This entry determines the biaxial strain in the (0001) plane at which LaAl2BiO6 (R32) attains a mean nearest-neighbour distance of 2.0240 Å, within a tolerance of 0.0020 Å. The calculations use r2SCAN and were run in the unnamed plane-wave code. It should be understood that results can be obtained solely at -1, 0, +1 and +2 %.

At 0 %, the starting point, the result is 2.0122 Å.

At this stage the result is too low. It is known that stretching a crystal usually moves its atoms apart, and the search therefore moves to +1 %, where the value is 2.0237 Å. This value lies within the tolerance, so no further runs are needed.